Which of 14 crystals that contain arsenic reaches a Debye temperature of 758.67 K, within 20.00 K? To answer this, the Debye temperature is computed with MACE-MPA-0 in MACE for one candidate at a time. Each candidate's mean nearest-neighbour distance has been calculated before, and the table below summarizes these results.

```json
[
  {"candidate": "GaIn6As7", "structure": "R3", "mean nearest-neighbour distance (Å)": 2.62},
  {"candidate": "GaIn2As2P", "structure": "Cm", "mean nearest-neighbour distance (Å)": 2.51},
  {"candidate": "Al4AsP3", "structure": "Cm", "mean nearest-neighbour distance (Å)": 2.38},
  {"candidate": "B4AsP3", "structure": "P-43m", "mean nearest-neighbour distance (Å)": 1.98},
  {"candidate": "Al3BSb2As2", "structure": "Pmm2", "mean nearest-neighbour distance (Å)": 2.44},
  {"candidate": "B3AsPN", "structure": "Cm", "mean nearest-neighbour distance (Å)": 1.76},
  {"candidate": "CsAsO2", "structure": "P6_3/mmc", "mean nearest-neighbour distance (Å)": 2.46},
  {"candidate": "Al3BSb2As2", "structure": "Amm2", "mean nearest-neighbour distance (Å)": 2.37},
  {"candidate": "GaIn3As3P", "structure": "Amm2", "mean nearest-neighbour distance (Å)": 2.54},
  {"candidate": "In5SbAs4", "structure": "I-4m2", "mean nearest-neighbour distance (Å)": 2.71},
  {"candidate": "MgHgSn2As4", "structure": "I-4", "mean nearest-neighbour distance (Å)": 2.66},
  {"candidate": "Ga6Sb2AsP3", "structure": "Pm", "mean nearest-neighbour distance (Å)": 2.44},
  {"candidate": "CuGeAsS", "structure": "R3m", "mean nearest-neighbour distance (Å)": 2.31},
  {"candidate": "AlGa3Sb3As", "structure": "P3m1", "mean nearest-neighbour distance (Å)": 2.61}
]
```

The choice is guided by earlier results for crystals that contain arsenic, where the Debye temperature is mostly lower when the mean nearest-neighbour distance is larger.

1. The first candidate is In5SbAs4, whose Debye temperature comes out as 201.43 K.
2. The result falls short of the target, so the search moves to B4AsP3, whose mean nearest-neighbour distance of 1.98 Å is smaller. It gives 760.15 K.

Since the result lies within the tolerance around the target of 758.67 K, this crystal is the one sought, and the search is complete.